Finding the biaxial strain in the (0001) plane that gives Al2SbP (R3m) the wanted mean nearest-neighbour distance

At which biaxial strain in the (0001) plane does the mean nearest-neighbour distance of Al2SbP (R3m) reach 2.4576 Å, within 0.0010 Å? We answered this with calculations using PBE in CP2K. Calculations are available only at -1.6, -0.8, 0, +0.8 and +1.6 %, so the answer is limited to these settings.

The search began at +0.8 %, where the value is 2.4787 Å.

The value so far is too high, and since stretching a crystal usually moves its atoms apart, the next run moved to -0.8 %, which gave 2.4648 Å.

A linear estimate from the last two runs points to about -1.63 %. We used -1.6 %, as near to this as possible, and found 2.4579 Å.

That is close enough to the target, 2.4576 Å, and the search stops here after three runs.